I wanted to know at which biaxial strain in the (001) plane the in-plane stress of ZnIn2Te4 (I-4) would come to 0.248 GPa, within 0.060 GPa. This was worked out with LDA calculations in SIESTA. Runs were possible only at the settings -1, -0.5, +0.5 and +1 %, so the calculations were limited to these values.

I started at -0.5 %, which gave -0.284 GPa.

At this point the value was too low. From physics, more stretching needs more tensile stress. Following this, +0.5 % was run next and gave 0.277 GPa.

This result was close enough to the target of 0.248 GPa, and the search was stopped after two runs.